# Locating a target density for Si6SnC7 (I-4m2) by scanning the biaxial strain in the (001) plane

For Si6SnC7 (I-4m2), the biaxial strain in the (001) plane giving a density of 3.82 g/cm³ within 0.01 g/cm³ is sought through PET-OMat-S calculations in UPET. We considered exclusively the values -2, -1, 0, +1 and +2 %.

A first calculation at -2 % returns 4.04 g/cm³. Because stretching a crystal usually lowers its density, a result that is too high points to -1 % as the next setting. This run gives 3.98 g/cm³. The linear estimate from the last two runs is about +1.7 %. At +2 %, nearest to it, the result is 3.83 g/cm³. The result agrees with the target of 3.82 g/cm³ within the tolerance, and the search is complete.